The task was to identify which of 11 films that contain zinc has an ionisation energy of 4.01 eV within 0.08 eV. The ionisation energy was computed successively for individual candidates with PBE in Quantum ESPRESSO 7.5.

Earlier calculations provide the band gap for all candidates, as summarised below.

```
candidate         crystal structure                     film  band gap (eV)
ZnO(110)                          –  10 Å, Zn at the surface           1.17
Zn4CdTeS4(010)                  R3m                    8.0 Å           1.67
LiZnSb(10-10)                P6_3mc                    7.7 Å           0.26
Mg2ZnCdO4(11-20)               P3m1                    5.1 Å           1.63
MgZn4SeS4(11-20)                R3m                    5.9 Å           2.60
ZnSnAs2(11-20)                 P3m1                    8.4 Å           0.54
Zn4CdSeS4(11-20)                R3m                    3.9 Å           2.63
LiZnP(110)             half-Heusler                   14.2 Å           1.14
ZnHgBiBr(11-20)                P3m1                    9.4 Å           0.49
LiZnN(110)             half-Heusler                    7.0 Å           0.49
ZnSn2O5(001)                   Cmcm                   10.4 Å           0.73
```

The choice of candidates was guided by earlier results for films that contain zinc, in which a larger band gap mostly goes with a higher ionisation energy.

For ZnSn2O5(001), the first candidate, the calculation yields 6.58 eV. Since the result is too high, LiZnSb(10-10), whose band gap is smaller at 0.26 eV, was calculated next, giving 4.03 eV. This crystal thus satisfies the target of 4.01 eV within the tolerance and is the one sought.